To find which of 10 crystals that contain indium reaches a band gap of 1.436 eV within 0.100 eV, the candidates are calculated one by one with PBEsol in GPAW 26.7.0. Structural relaxation had already been done with PBE, and the calculations use those structures.

Already known for all candidates, the mean atomic mass is collected in the table below.

```
candidate           mean atomic mass (u)
InI3O9 (P6_3)                      49.19
InAlN2 (Pm)                        42.45
In2AsPO8 (C2)                      38.63
TaInO4 (Cmcm)                      59.96
TaInSn2O6 (P4/mmm)                 62.92
SrIn2SbP (P6_3mc)                  94.00
AlGa2InO6 (P-3m1)                  37.72
ScAlIn2O6 (P-6m2)                  39.76
Al2InSb2N (I-4m2)                  71.05
In8AuSb (C222)                    123.73
```

The choice of the next candidate draws on earlier results for crystals that contain indium: there, a higher mean atomic mass mostly accompanies a smaller band gap.

Starting with Al2InSb2N, the calculation gives 0.000 eV.

Too low a result points to a lower mean atomic mass, and In2AsPO8, at 38.63 u, is calculated next, yielding 2.147 eV.

According to a linear estimate from the last two results, the target lies at a mean atomic mass of about 49.37 u. Among those left, InI3O9 is nearest (49.19 u) and gives 2.746 eV.

Moving away from the target, the result for InI3O9 runs against the rule of thumb, and mean atomic mass evidently is not all that counts. The search goes on. Next comes TaInSn2O6, chosen for its higher mean atomic mass of 62.92 u because the last result was too high, and it yields 1.471 eV.

Since the result is close enough to the target of 1.436 eV, this is the crystal sought, found after four runs.